### Screening crystals that contain indium by minimum direct gap

Using MS2 in GPAW, I calculated the minimum direct gap for one candidate at a time, to find which of 12 crystals that contain indium reaches 0.99 eV within 0.09 eV. The crystal structures had been relaxed beforehand with PBEsol. The table below lists the mean atomic mass of each candidate, which was known beforehand:

```
candidate	mean atomic mass (u)
GaInN2 (P3m1)	53.14
ScInO3 (P3m1)	41.55
AlIn3P4 (P3m1)	61.92
GaIn2P3 (P3m1)	65.38
InAlN2 (Pm)	42.45
NbInO4 (Cmmm)	45.29
InAlN2 (Cm)	42.45
AlIn3As4 (P3m1)	83.89
AlIn3N4 (P3m1)	53.43
ScAlInN3 (P3m1)	38.13
ScInSiGeO7 (P1)	33.86
AlIn3Sb4 (P3m1)	107.31
```

In earlier results for crystals that contain indium, the mean atomic masses and minimum direct gaps mostly move in opposite directions, a higher mean atomic mass going with a smaller minimum direct gap. I used this when choosing among the candidates.

1. For ScAlInN3, the first candidate, the result was 2.64 eV.
2. The result being too high, the next candidate was AlIn3P4, which has a higher mean atomic mass (61.92 u). It gave 1.58 eV.
3. Joining the last two results by a straight line suggests a mean atomic mass of about 75.16 u. I took AlIn3As4 (83.89 u), the nearest of those left, and obtained 0.49 eV.
4. A straight line through the last two results puts the target at a mean atomic mass of about 73.81 u. Of the candidates left, GaIn2P3 comes nearest, at 65.38 u, and it gave 1.04 eV.

This result, 1.04 eV for GaIn2P3, is within the tolerance, so the search ended after four runs.